We have 9 crystals that contain magnesium. We want one whose band gap is 2.61 eV, give or take 0.20 eV. The band gap comes from r2SCAN+D3(BJ) calculations in the unnamed code, one crystal after another.

Here is the formation energy for each candidate, taken from earlier calculations.

| candidate | structure | formation energy (eV/atom) |
|---|---|---|
| Mg2SiGeSe6 | R3 | −0.67 |
| MgGeP2 | I-42d | −0.40 |
| MgSn5O6 | Pmm2 | −1.58 |
| MgZn2N2 | P-3m1 | −0.37 |
| Mg2V2O7 | C2/m | −2.77 |
| MgHfSi2O7 | C2 | −3.28 |
| MgP2O6 | C2/m | −2.37 |
| MgSnO3 | Cmcm | −2.23 |
| MgSe | rock salt | −1.49 |

For crystals that contain magnesium, a higher formation energy mostly means a smaller band gap. We use this to choose the next candidate.

We start with MgZn2N2. The result is 0.78 eV. Too low. We move to a lower formation energy and pick MgSe, whose formation energy is −1.49 eV/atom. This gives 2.51 eV. The result is within the tolerance of the target. We have found the crystal.